Candidates for a target density among crystals that contain sulfur

The search covers 12 crystals that contain sulfur. Target: a density of 5.269 g/cm³, tolerance 0.100 g/cm³. Each candidate is calculated separately with r2SCAN+D3(BJ) in VASP. For guidance, the already known mean atomic mass of the candidates is tabulated below.

| candidate | structure | mean atomic mass (u) |
|---|---|---|
| ZrHf2SeS5 | P3m1 | 76 |
| Hf3Te2Se2S2 | C2 | 113 |
| HfPt2TeSe2S3 | Cm | 106 |
| Ga8Se5S3 | Cm | 66 |
| W3MoS8 | R3m | 75 |
| In8Te2Se3S3 | Cm | 94 |
| SbSBr | Pnma | 78 |
| Zn3Bi2S2Cl8 | C2/m | 64 |
| ReWTe2S2 | Pmn2_1 | 115 |
| Ge2SeS3 | P3m1 | 53 |
| MnH4S2Cl2 | C2/m | 22 |
| BiSbS3 | Cm | 85 |

Earlier results for crystals that contain sulfur show that a higher mean atomic mass mostly goes with a higher density. This guides the choice among crystals that contain sulfur. Candidate 1: Ge2SeS3. Result: 4.339 g/cm³. Since the value falls short of the target, Ga8Se5S3 is chosen next for its higher mean atomic mass of 66 u. Result: 4.645 g/cm³. A straight line through the last two results places the target at a mean atomic mass of about 93 u. Of the remaining candidates, In8Te2Se3S3 is nearest, at 94 u, and gives 5.205 g/cm³. This crystal meets the target of 5.269 g/cm³ within tolerance. The search ends after three runs.